At which biaxial strain in the (100) plane does the in-plane stress of V2W2Te3S5 (Cm) reach -1.752 GPa, within 0.400 GPa? You answer this with PBE+D3(BJ) calculations in the unnamed code. For this task, you pick your runs from -2.4, -1.2, +1.2 and +2.4 % and from nothing else.

Run one uses +1.2 % and returns 2.131 GPa. So far the result is too high. We know that more stretching needs more tensile stress. This tells us which side to search, and the next run uses -1.2 %, which gives -1.843 GPa. That meets the target within the tolerance. The search ends here, after two runs.